We require the biaxial strain in the (001) plane that brings the mean nearest-neighbour distance of Fe2CoNi (P4/mmm) to 2.414 Å (tolerance 0.001 Å). Runs were made with GPAW at the LDA level. Runs are limited to -0.5, 0, +0.5 and +1 %, and no intermediate settings are available.

A first calculation at −0.5 % yields 2.408 Å. With the current result too low, the search moves to 0 %, because stretching a crystal usually moves its atoms apart. The new value is 2.411 Å.

The last two runs, joined by a straight line, point to about +0.50 %. The run at +0.5 %, the nearest available, gives 2.414 Å. This is within tolerance of the target, so the search ends after three runs.